## Screening of crystals of space group P-6m2 for a target shear modulus

The question was which of 12 crystals of space group P-6m2 would reach a shear modulus of 8.2 GPa, to within 2.0 GPa. To answer it, the shear modulus was calculated for one candidate after another with MEAM, using LAMMPS 22 Jul 2025.

From earlier calculations, the mean nearest-neighbour distance of every candidate was already known. These values are listed below.

| candidate | mean nearest-neighbour distance (Å) |
|---|---|
| MnCo3 | 2.50 |
| Al3Co | 2.57 |
| CrNi3 | 2.50 |
| FeCo9 | 2.49 |
| Co5Pd3 | 2.53 |
| Fe2CoNi | 2.52 |
| YMg | 3.27 |
| CoCu | 2.50 |
| Ti7V | 2.85 |
| MgAl7 | 2.85 |
| LiMg2 | 3.04 |
| Co5Cu | 2.49 |

The choice was guided by earlier results for crystals of space group P-6m2, in which a larger mean nearest-neighbour distance was mostly found together with a lower shear modulus.

I started with Al3Co, which gave 36.9 GPa. Since the result was above the target, I moved to a larger mean nearest-neighbour distance and took MgAl7 (2.85 Å). This gave 27.9 GPa. To bring the value down, a candidate with a larger mean nearest-neighbour distance was needed. The choice was LiMg2, at 3.04 Å, and its result was 9.2 GPa. This identified the crystal that had been sought, so no more candidates were checked.